**Search over pressure for a specified density of RuPbP2 (R3m)**

We require the pressure that brings the density of RuPbP2 (R3m) to 6.822 g/cm³ (tolerance 0.030 g/cm³). Runs were made with UPET at the PET-OMat-S level. Only the settings 0, 2, 4, 6 and 8 GPa are available for calculation.

At 0 GPa the result is 6.628 g/cm³. It is known that pressure raises the density. As the present value is too low, the next run uses 2 GPa, which returns 6.833 g/cm³. The value falls within tolerance, which concludes the search after two runs. By interpolation between the runs, the value would be exactly 6.822 g/cm³ at roughly 1.89 GPa.